To find a crystal among 10 crystals of space group Pm that contain silicon whose density of states near the Fermi level equals 0.42 states/eV per atom within 0.01 states/eV per atom, we calculated the density of states near the Fermi level candidate by candidate using MS2 in GPAW. The following table gives, for each candidate, the volume per atom known from earlier calculations.

| candidate | volume per atom (Å³) |
|---|---|
| CoNi3Si2Ge2 | 12.35 |
| TiNb2PdSi4 | 15.02 |
| TaNb2PdSi4 | 15.20 |
| ZrNb2PdSi4 | 15.98 |
| Ni3PtSi4 | 12.64 |
| Ni2Ir2Si3Ge | 13.50 |
| Ni2Pt2Si3Ge | 13.71 |
| Ni3PdSi2Ge2 | 13.17 |
| Ni3IrSi2Ge2 | 13.07 |
| Ni3RuSi2Ge2 | 12.85 |

The choice of candidates was guided by earlier results for crystals of space group Pm that contain silicon, in which a larger volume per atom mostly goes together with a higher density of states near the Fermi level. We began with Ni2Pt2Si3Ge, for which the calculation yields 0.30 states/eV per atom. The value falls short of the target, and we therefore selected TaNb2PdSi4, whose volume per atom of 15.20 Å³ is larger. Its calculation gives 0.42 states/eV per atom. This crystal is therefore the one sought, and the search ended after two runs.